One of 10 crystals that contain tin with an effective hole mass of 1.4 mₑ, within a tolerance of 0.1 mₑ, is sought. The candidates are calculated in turn with revPBE, using GPAW 26.7.0. The crystal structures had been relaxed beforehand with PBEsol.

From earlier calculations, the minimum direct gap is known for each of the candidates. The table below gives these values.

| candidate | structure | minimum direct gap (eV) |
|---|---|---|
| Si4GeSnN8 | Pm | 3.0 |
| SiSn3O8 | Immm | 1.6 |
| TiSnPb2O6 | P4mm | 2.1 |
| Ba3SnS5 | I4/mcm | 1.7 |
| SiSnC2 | P3m1 | 2.4 |
| ZrSnPb2O6 | Pmm2 | 2.3 |
| TiSnPb2O6 | I4mm | 2.7 |
| TiSiSn2O8 | I-4m2 | 2.1 |
| SiSn3O8 | R-3 | 1.5 |
| Cd2GeSnO6 | R3 | 0.8 |

The choice is guided by a trend seen in earlier results for crystals that contain tin: among them, a larger minimum direct gap mostly goes with a smaller effective hole mass.

The calculation is first performed for TiSnPb2O6 (P4mm), yielding an effective hole mass of 0.7 mₑ.

The value is too low. The next candidate is therefore Ba3SnS5, whose minimum direct gap is smaller, at 1.7 eV, and for which 0.8 mₑ is obtained.

To raise the result, a crystal with a smaller minimum direct gap is required, and SiSn3O8 (R-3), with 1.5 eV, is selected. It gives 2.3 mₑ.

A straight line through the last two points meets the target at a minimum direct gap of about 1.6 eV. The candidate nearest to this among those left is SiSn3O8 (Immm) (1.6 eV), which gives 1.4 mₑ.

Since this value lies within the tolerance, the crystal is identified as the one that was sought, four runs having been made in all.